## Finding the thickness of a film with (11-20) faces at which MgTe (wurtzite) reaches a target band gap

We seek the thickness of a film with (11-20) faces at which the band gap of MgTe (wurtzite) reaches 3.37 eV within 0.01 eV, using calculations with HSE06@PBE in GPAW 26.7.0. The structures had been relaxed with PBEsol before these calculations. The accessible settings are limited to 6.8, 11.4, 16 and 20.5 Å.

The calculation at 6.8 Å comes first and gives 3.46 eV. With the first run at an end of the range and its value too high, the remaining candidates all lie on one side. 16 Å comes next and yields 3.39 eV.

Since the last step fell short, the run at 20.5 Å, further in the same direction, follows and gives 3.37 eV. This meets the target within tolerance, which ends the search.